Among 12 crystals of space group C222, which has a formation energy of −2.4335 eV/atom? We accept a deviation of 0.1000 eV/atom. The formation energy comes from PBEsol calculations in the unnamed plane-wave code, one candidate at a time. The mean nearest-neighbour distance of every candidate is known from earlier calculations. The table lists them.

| candidate | mean nearest-neighbour distance (Å) |
|---|---|
| Na4AuPd3Pb4 | 2.879 |
| V2Zn5Al | 2.651 |
| TiNb2RuO8 | 1.956 |
| Ge2SnO6 | 1.760 |
| Si4GeSnO12 | 1.641 |
| CuAuSn8 | 2.772 |
| ZrTi3Si4Ge4 | 2.582 |
| Li4AuPd3Pb4 | 2.790 |
| TiV2Si6 | 2.487 |
| Hf2TiVO8 | 1.954 |
| AlIn3Au2Sb6 | 2.695 |
| K4AuPd3Pb4 | 2.924 |

Earlier results for crystals of space group C222 link the two properties: a larger mean nearest-neighbour distance usually means a higher formation energy. We use this to choose. The first candidate is K4AuPd3Pb4. Its formation energy comes out as −0.2131 eV/atom. We need to come down, so we choose TiNb2RuO8, whose mean nearest-neighbour distance is smaller, at 1.956 Å. This gives −2.3664 eV/atom. This crystal fits. No further candidate is needed.